Identifying a crystal with a specified electron affinity among films with (11-20) faces

The task is to identify, among 10 films with (11-20) faces, one with an electron affinity of 4.38 eV within 0.06 eV. Calculations with LDA in CP2K are carried out for one candidate at a time. All calculations start from structures that had previously been relaxed with PBEsol. The band gap of each candidate is known from earlier calculations and is listed below.

| candidate | crystal structure | film | band gap (eV) |
|---|---|---|---|
| Si3GeSnC3(11-20) | R3m | 6.7 Å | 0.205 |
| AlGa3As2P2(11-20) | R3m | 3.9 Å | 1.710 |
| Pb5Te2S3(11-20) | R-3m | 4.3 Å | 1.389 |
| Si2GeSn(11-20) | P3m1 | 4.1 Å, H-capped | 2.529 |
| AlGaPN(11-20) | P3m1 | 8.7 Å | 0.727 |
| Al4InSb5(11-20) | R3m | 4.4 Å | 1.362 |
| SiGe3(11-20) | P3m1 | 5.9 Å, H-capped | 1.979 |
| AlInAsP(11-20) | R3m | 10.2 Å | 0.875 |
| Mg3ZnO4(11-20) | R-3m | 6.0 Å | 1.290 |
| Ga3AlAs4(11-20) | R3m | 10.0 Å | 0.699 |

Among films with (11-20) faces, earlier results indicate that a larger band gap mostly goes with a smaller electron affinity. The selection of candidates is guided accordingly.

The search started from Si3GeSnC3(11-20), for which the calculated electron affinity is 4.46 eV. Because the result is too high, a candidate with a larger band gap followed, namely Ga3AlAs4(11-20) with 0.699 eV. The calculated value is 4.37 eV. This identifies the crystal sought, and no further candidates need to be examined.